## Which of the crystals that contain calcium has the formation energy we want

Here is how I searched the 13 crystals that contain calcium for one with a formation energy of −2.547 eV/atom, to within 0.100 eV/atom. Each formation energy was calculated separately with PBE in VASP. The following table gives the volume per atom of all the candidates, as found in earlier calculations.

| candidate | structure | volume per atom (Å³) |
|---|---|---|
| CaTiSO2 | P3m1 | 14.27 |
| CaRuTeO2 | P4/mmm | 18.15 |
| BaCaHf2O6 | Imm2 | 13.99 |
| CaNi3Ge7 | R-3c | 16.32 |
| CaIn10Ag | P6/mmm | 29.63 |
| Ca3Li10Fe2 | P6_3/mmc | 21.89 |
| Ca7Ni4Sn13 | P4/m | 24.50 |
| CaLi2SiO4 | I-42m | 10.60 |
| Ca2Mn6As5 | I4/mmm | 17.14 |
| CaZrSi2As2 | Imm2 | 20.79 |
| CaPb2 | P6_3/mmc | 32.86 |
| Ca2HfSnO6 | I4/m | 13.08 |
| CaZrPd2Sn2 | R3m | 23.61 |

Since earlier results for crystals that contain calcium show that a larger volume per atom mostly comes with a higher formation energy, I let this guide the choice.

1. The search began with BaCaHf2O6, at −3.355 eV/atom.
2. This was too low, which called for a larger volume per atom. I chose CaRuTeO2 at 18.15 Å³, and the result was −0.852 eV/atom.
3. On a straight line through the previous two points the target falls at a volume per atom of about 15.33 Å³. Taking the nearest candidate left, CaNi3Ge7 (16.32 Å³), gave −0.240 eV/atom.
4. CaNi3Ge7 did not behave as the rule of thumb suggested and moved the result away from the target. Evidently the volume per atom is not the whole story, and I kept going. Being too high, the result pointed to a crystal with a smaller volume per atom. That was CaTiSO2, at 14.27 Å³, with a result of −2.518 eV/atom.

That matches −2.547 eV/atom, so this crystal is the one the search was after.